The aim of this part is to find the share of P replaced by As at which the lattice parameter b of Ga2In4Sb3P3 (C2) reaches 6.161 Å, to within 0.006 Å, using PET-MAD-S 1.6 calculations in UPET. Only the settings 0, 33.3, 66.7 and 100 % were available for the runs.

Starting at 66.7 %, the calculation returns 6.174 Å. This value is higher than the target, and to find out which way to go a second run was made at 100 %, which gives 6.207 Å. Since the last change moved the value away from the target, I went to the other side instead, to 33.3 %, where the result is 6.142 Å. Neither 33.3 % nor 66.7 % meets the tolerance, although the target of 6.161 Å lies between their results and the two settings are neighbours. The closest result is 6.174 Å, from 66.7 %. Drawing a straight line between both results gives about 53 % for the target.

For reference, every run from this search is collected in the following table, in the order they were made.

```
share replaced (%)  b (Å)
66.7                6.174
100                 6.207
33.3                6.142
```